Searching among films with (11-20) faces that contain phosphorus for a wanted ionisation energy

Among 9 films with (11-20) faces that contain phosphorus, I searched for the one whose ionisation energy is 5.61 eV, with a tolerance of 0.02 eV. I calculated the ionisation energy for each candidate in turn using PBEsol in VASP 6.6.1.

For each candidate, the band gap is known from earlier calculations, as shown in the following table.

```
candidate         crystal structure   film  band gap (eV)
AlBPN(11-20)                   P3m1  7.9 Å           1.69
Al2SbP(11-20)                  P3m1  4.1 Å           1.65
Ga3SbAsP(11-20)                P3m1  6.1 Å           0.15
In3SbP2(11-20)                 P3m1  8.6 Å           1.00
GaIn4As4P(11-20)                R3m  8.4 Å           1.00
In5As2P3(11-20)                 R3m  6.3 Å           0.46
AlGa4P5(11-20)                  R3m  3.9 Å           1.83
GaInAsP(11-20)                  R3m  6.1 Å           0.33
AlIn2P3(11-20)                 P3m1  8.1 Å           1.34
```

Earlier results for films with (11-20) faces that contain phosphorus show that those with a larger band gap mostly have a higher ionisation energy. I used this to guide my choice.

1. I began the search with In5As2P3(11-20) and obtained 5.09 eV.
2. The value was too low. I therefore picked AlBPN(11-20), with a larger band gap of 1.69 eV, and got 5.21 eV.
3. Because the result was too low, I looked for a larger band gap and chose AlGa4P5(11-20) at 1.83 eV. I got 5.67 eV.

In the end, the search gave no crystal in the range I needed. My results and the search rule placed the wanted band gap between 1.69 eV and 1.83 eV, and none of the candidates still open to me has a value there. The nearest result I obtained belongs to AlGa4P5(11-20), with 5.67 eV.